The task is to find the strain along [1-100] under uniaxial stress at which SiGe (wurtzite) has a mean nearest-neighbour distance of 2.426 Å, to within 0.002 Å. The answer is sought through PBE calculations in the unnamed plane-wave code. Only the settings -2, -1, 0, +1 and +2 % may be used for the runs.

The first calculation, at 0 %, yields 2.419 Å.

The value so far is too low. Since stretching a crystal usually moves its atoms apart, the next setting is +2 %, which gives 2.427 Å. The result meets the target within the tolerance, and the search stops here, after two runs.